Solution: a crystal among crystals of space group R-3m that contain nitrogen with a set density

We search 11 crystals of space group R-3m that contain nitrogen for a density of 5.54 g/cm³, allowing 0.30 g/cm³. The candidates are calculated one after another with r2SCAN, using VASP 6.6.1.

Below, each candidate is listed with its mean atomic mass, which is known beforehand.

```json
[
  {"candidate": "ScInN2", "mean atomic mass (u)": 46.95},
  {"candidate": "ZrMoN2", "mean atomic mass (u)": 53.80},
  {"candidate": "Zr2Mo2C3N", "mean atomic mass (u)": 53.05},
  {"candidate": "Hf7CN6", "mean atomic mass (u)": 96.11},
  {"candidate": "ScGaN2", "mean atomic mass (u)": 35.67},
  {"candidate": "Hf5Si4N", "mean atomic mass (u)": 101.88},
  {"candidate": "TaAgN2", "mean atomic mass (u)": 79.21},
  {"candidate": "Hf5C2N3", "mean atomic mass (u)": 95.85},
  {"candidate": "Al2AsCNO", "mean atomic mass (u)": 28.48},
  {"candidate": "Hf5GeN8", "mean atomic mass (u)": 76.94},
  {"candidate": "NbAgN2", "mean atomic mass (u)": 57.20}
]
```

For crystals of space group R-3m that contain nitrogen, earlier results show that mean atomic mass and density mostly rise together: a higher mean atomic mass usually means a higher density. The choice follows from this.

We begin with ScInN2. Its density comes out as 6.46 g/cm³. To bring the value down, we pick a crystal whose mean atomic mass is lower: ScGaN2, at 35.67 u. The result is 5.67 g/cm³. Since this result lies within the tolerance, this crystal is the one sought.